I want to find, among 13 crystals that contain vanadium, one with a formation energy of −2.4030 eV/atom, within 0.0900 eV/atom. I compute the candidates one after another with PBEsol in CP2K.

From earlier calculations I already have the mean nearest-neighbour distance for every candidate:

| candidate | mean nearest-neighbour distance (Å) |
|---|---|
| Ta2VC3 (P-3m1) | 2.15 |
| TiVSi4 (Amm2) | 2.48 |
| VMoC2 (P-3m1) | 2.13 |
| TaVO5 (Pm) | 1.82 |
| VPbSbN (P3m1) | 2.32 |
| NbV2N3 (P-6) | 1.95 |
| NbVO5 (Pmn2_1) | 1.77 |
| LuYV2O8 (I-4) | 1.83 |
| NbVO4 (P-4m2) | 1.97 |
| TaVO5 (P-1) | 1.80 |
| TaVS5 (I4mm) | 2.22 |
| BiVO4 (P4/nbm) | 1.86 |
| VPbO4 (Cmmm) | 1.96 |

Earlier results for crystals that contain vanadium show that those with a larger mean nearest-neighbour distance mostly have a higher formation energy. I use this to guide the choice of the next candidate.

1. My first calculation is for Ta2VC3. It gives −0.6458 eV/atom.
2. The value is above the target. I move to NbVO5, whose mean nearest-neighbour distance is smaller (1.77 Å), and obtain −2.4604 eV/atom.

This crystal is the one I was looking for, so the search ends here.